For HfO2 (P4_2/nmc), the shear strain between [001] and [110] is sought at which its mean nearest-neighbour distance comes to 2.054 Å, within 0.001 Å, by means of PET-MAD-S 1.6 calculations performed with UPET 0.3.1. Calculations are available only at 0, +1.8, +3.6 and +5.4 %, so the answer can be given only in terms of these settings.

The search begins at +3.6 %, where the calculation yields 2.050 Å.

This value is below the target, and to find out which way to proceed a second run is made at +1.8 %, which gives 2.054 Å.

This lies within the tolerance of the target, and the search therefore ends here.